On the biaxial strain in the (100) plane required for a given mean nearest-neighbour distance of BaSr2Ru3O9 (Cmmm)

This section seeks the biaxial strain in the (100) plane that brings the mean nearest-neighbour distance of BaSr2Ru3O9 (Cmmm) to 2.124 Å within 0.003 Å, using a series of SevenNet-l3i5 calculations in SevenNet. The set of settings at which calculations were possible is limited to -4.5, -3, -1.5 and 0 %.

The first calculation, at 0 %, gives 2.156 Å. Given that the present result is too high, and given that stretching a crystal usually moves its atoms apart, the appropriate next setting is -1.5 %. It gives 2.143 Å. A straight line through the last two results reaches the target at about -3.7 %. The nearest available setting is -3 %, which gives 2.124 Å. The target is thus reached within the tolerance, and the search ends here.